### Selecting among crystals of space group P-43m a crystal with a prescribed minimum optical phonon frequency

From 11 crystals of space group P-43m, a crystal is to be identified whose minimum optical phonon frequency is 42 cm⁻¹, within 7 cm⁻¹. The minimum optical phonon frequency is obtained one candidate at a time from GFN1-xTB calculations in tblite.

The table below lists the mean nearest-neighbour distance of each candidate, as obtained in earlier calculations.

```
candidate,mean nearest-neighbour distance (Å)
B4PN3,1.67
NaAg3Cl4,2.56
Al4As3P,2.39
Ga4As3P,2.47
Ge5C3,2.13
Ge3C5,1.76
SiGe7,2.49
Ag3AuCl4,2.62
LiAg3Cl4,2.40
In4As3P,2.60
Al3InP4,2.43
```

The choice is guided by earlier results for crystals of space group P-43m: where the mean nearest-neighbour distance is larger, the minimum optical phonon frequency mostly takes a smaller value.

The first crystal calculated is Ag3AuCl4, with a result of 34 cm⁻¹.

To raise the result, the search moves to a smaller mean nearest-neighbour distance: NaAg3Cl4, with 2.56 Å, gives 36 cm⁻¹.

The result matches the target of 42 cm⁻¹ within the tolerance, so this crystal is the one looked for, found after two runs.